Adjustment of pressure to obtain a prescribed change in volume per atom for MgS (rock salt)

The pressure at which the change in volume per atom of MgS (rock salt) equals -8.722 % within 0.400 % is sought. Calculations are carried out with r2SCAN in GPAW. Only the settings 3, 6, 9 and 12 GPa are available for runs.

The initial setting is 6 GPa, for which the calculation gives -6.357 %.

With the value too high and the direction unknown, the next run is placed at 3 GPa, where -3.433 % is found.

The last two runs are joined by a straight line, which meets the target at roughly 8.4 GPa. A run at 9 GPa, the nearest available setting, yields -8.900 %.

This is within the tolerance around the target of -8.722 %, and the search is ended after three runs.